Goal: find the biaxial strain in its plane at which the minimum direct gap of W2MoSe2S4 (single layer) reaches 1.555 eV, within 0.020 eV. Calculations with PBEsol in GPAW with local orbitals answer this. Runs are possible only at 0, +1, +2 and +4 %.

Run one is at 0 % and gives 1.787 eV. +1 % comes next, because the first run, made at an extreme setting, gave too high a value and left settings on one side only. Result: 1.675 eV. A straight line through the last two runs reaches the target at about +2.1 %. The nearest available setting is +2 %, which gives 1.566 eV. Target reached within the tolerance after three runs, so no further runs are needed.